Sought: the biaxial strain in the (0001) plane at which the density of PtSnS4 (P3m1) reaches 5.852 g/cm³, within 0.008 g/cm³. This is answered by calculations with rev-vdW-DF2 in Quantum ESPRESSO 7.5. No settings other than -3, -2, -1 and 0 % are available for runs.

The first run is made at 0 %. Result: 5.800 g/cm³.

The value so far is too low. Since stretching a crystal usually lowers its density, -2 % was run next. It gave 5.904 g/cm³.

The last two runs, joined by a straight line, point to about -1.0 %. At -1 %, the nearest available, 5.851 g/cm³ is obtained.

With 5.851 g/cm³ at -1 %, the target of 5.852 g/cm³ is reached. Total: three runs.